HSE06+D3 calculations in VASP are run one candidate at a time to find which of 12 sheets that contain tellurium has a minimum direct gap of 1.02 eV, within 0.04 eV. Each candidate's mean nearest-neighbour distance, known from earlier calculations, is given in the following table.

| candidate | form | mean nearest-neighbour distance (Å) |
|---|---|---|
| Bi2Te3 | 2 layers | 3.083 |
| In2TeSe | single layer | 2.739 |
| As2Te2S | parallel, Te over S | 2.734 |
| GeSbTe3 | 2 layers | 2.648 |
| InGeTe3 | 2 layers | 2.625 |
| InSiTe3 | 2 layers | 2.561 |
| Sb2Te2Se | single layer | 2.903 |
| SiTe2 | single layer | 2.509 |
| SiSbTe3 | 2 layers | 2.583 |
| Sn4TeS7 | 2 layers | 2.590 |
| YSiTe3 | single layer | 2.589 |
| SiBiTe3 | single layer | 2.599 |

Earlier results for sheets that contain tellurium show that those with a larger mean nearest-neighbour distance mostly have a smaller minimum direct gap, and this guides the choice. The search begins with SiSbTe3, which gives 1.52 eV. Too high. Next comes In2TeSe, whose mean nearest-neighbour distance is larger at 2.739 Å, and it gives 1.93 eV. With In2TeSe, the result moved away from the target, against expectation from mean nearest-neighbour distance. Other factors play a part, and the search goes on. Since the result is too high, Bi2Te3 is chosen for its larger mean nearest-neighbour distance (3.083 Å). It gives 1.04 eV. With the target of 1.02 eV met within the tolerance, this crystal is the one that was looked for.